Among 12 crystals of three elements, one with a band gap of 2.313 eV within 0.090 eV is sought. PBEsol calculations in CP2K treat one candidate at a time. The crystal structures were relaxed beforehand with LDA.

Known values of mean atomic mass for all candidates:

```
candidate  structure  mean atomic mass (u)
MgZnSe2       P6_3mc                 61.91
ZrWO5           I4mm                 50.72
TaWN2           P3m1                 98.20
ZrTiO4          Pmmn                 33.85
AlGa4P5          R3m                 46.07
Cu2SeO          P3m1                 55.52
MnGaSn        P4/nmm                 81.12
ZrGeO4          Pmmn                 37.98
Ge5Te4S           Cm                 90.56
Ge5SnN8         R-3m                 42.42
NbAlO4         P-4m2                 30.65
CoNiCu2         P4mm                 61.18
```

In earlier results for crystals of three elements, those whose mean atomic mass is higher mostly have a smaller band gap. The selection follows this rule, restricted to crystals of three elements.

The search begins with MgZnSe2, whose band gap comes out at 1.560 eV. The result falls short of the target. Next is Ge5SnN8, whose mean atomic mass is lower at 42.42 u, and it gives 1.600 eV. Below target, so a lower mean atomic mass is needed. ZrTiO4, at 33.85 u, gives 2.282 eV. This crystal is the one sought, and the search ends after three runs.